**Searching crystals that contain cadmium for a target band gap**

We want a crystal with a band gap of 0.182 eV, give or take 0.040 eV, from a set of 9 crystals that contain cadmium. Each candidate gets its own PBE calculation in GPAW with local orbitals.

The candidates and their known mean atomic mass are as follows.

| candidate | mean atomic mass (u) |
|---|---|
| CdS (wurtzite) | 72.2 |
| Cd7Te4Se2S (Cm) | 106.2 |
| MgZn5Cd2Te8 (P3m1) | 99.8 |
| Cd2TeSe (P3m1) | 107.8 |
| MgZn5Cd2Se8 (P3m1) | 75.5 |
| MgZn5Cd2S8 (P3m1) | 52.0 |
| Mg3Cd5Te8 (Cm) | 103.5 |
| CdPbSeS (Cm) | 107.7 |
| MgCdHg2Te3S (Amm2) | 119.1 |

For crystals that contain cadmium, the mean atomic mass and the band gap have mostly moved in opposite directions in earlier results. So we pick candidates with that in mind.

1. Candidate one is CdPbSeS, which gives 1.271 eV.
2. That is too high, so next is a crystal with a higher mean atomic mass. This is MgCdHg2Te3S, at 119.1 u, and it gives 0.000 eV.
3. That is too low, so next is a crystal with a lower mean atomic mass. This is Cd2TeSe, at 107.8 u, and it gives 0.184 eV.

This is the crystal we were looking for, so the search stops here.